At what share of S replaced by Te does Zn3Hg2Se2S3 (R3m) reach a mean nearest-neighbour distance of 2.6401 Å, to within 0.0100 Å? I run PBE calculations in VASP 6.6.1 to answer that. I can run the calculations at 0, 33.3, 66.7, 83.3 and 100 % and at no other settings.

The first run, at 33.3 %, gives 2.4855 Å. The value lies below the target. To find the direction, I add a run at 66.7 %, which gives 2.5421 Å. The step helps but falls short, so 100 % is next. It gives 2.6350 Å. It falls within the tolerance, which ends the search after three runs.